### Tuning the volume per atom of V3As (Pm-3n) by changing the biaxial strain in the (110) plane

Using PBEsol in VASP 6.6.1, we will search for the biaxial strain in the (110) plane at which the volume per atom of V3As (Pm-3n) comes to 13.02 Å³, allowing a deviation of 0.01 Å³. For this question, the allowed settings are 0, +0.5, +1 and +1.5 %. A run at any other setting is not possible.

At 0 %, the first run comes out at 12.78 Å³. So far the value is too low. Since stretching a crystal usually gives it more volume, the next setting should lie on the side this points to, so we try +1 %. It gives 12.94 Å³.

A straight line through the last two runs reaches the target at about +1.50 %. The nearest available setting is +1.5 %, which gives 13.02 Å³. That is within the tolerance of the target, so the search is finished.